The band gap of crystals of space group Pm that contain sulfur: selecting a candidate with a desired value

To find a crystal with a band gap of 0.855 eV, within 0.030 eV, among 13 crystals of space group Pm that contain sulfur, the candidates are calculated successively with LDA in Quantum ESPRESSO. These calculations start from structures that had already been relaxed with rev-vdW-DF2. Known values of the mean atomic mass for all candidates are collected in the table below.

```json
[
  {"candidate": "Mo4Te3Se3S2", "mean atomic mass (u)": 88.97},
  {"candidate": "Mo4Te2Se3S3", "mean atomic mass (u)": 81.01},
  {"candidate": "Ge7SnTe2Se5S", "mean atomic mass (u)": 81.83},
  {"candidate": "Mo4Te3Se3SO", "mean atomic mass (u)": 87.63},
  {"candidate": "Pt2Mo2Te3Se4S", "mean atomic mass (u)": 109.40},
  {"candidate": "HfPtTe2S2", "mean atomic mass (u)": 115.48},
  {"candidate": "Mo4Se5S3", "mean atomic mass (u)": 72.90},
  {"candidate": "Mo4Se7S", "mean atomic mass (u)": 80.72},
  {"candidate": "Mo4Te3Se4S", "mean atomic mass (u)": 92.88},
  {"candidate": "Ge2Sn2TeSe2S", "mean atomic mass (u)": 87.54},
  {"candidate": "Mo4Te5S3", "mean atomic mass (u)": 93.17},
  {"candidate": "Ge7SnSe6S2", "mean atomic mass (u)": 72.82},
  {"candidate": "Ge3SnS4", "mean atomic mass (u)": 58.10}
]
```

Earlier results for crystals of space group Pm that contain sulfur show that those with a higher mean atomic mass mostly have a smaller band gap, and this guides the choice of candidates. For HfPtTe2S2, the first candidate, the calculation yields 0.000 eV. This result is too low, so a crystal with a lower mean atomic mass is taken next: Mo4Se5S3, with a mean atomic mass of 72.90 u. It gives 0.738 eV. A straight line through the last two results places the target at a mean atomic mass of about 66.15 u. Of the remaining candidates, Ge7SnSe6S2 comes closest, with 72.82 u, and gives 0.547 eV. Contrary to the rule of thumb, the calculation for Ge7SnSe6S2 moves the result away from the target, so factors other than the mean atomic mass must play a part. The search continues. Since the value falls short of the target, the next candidate should have a lower mean atomic mass. The choice falls on Ge3SnS4 (58.10 u), which gives 0.875 eV. Ge3SnS4 meets the target with 0.875 eV.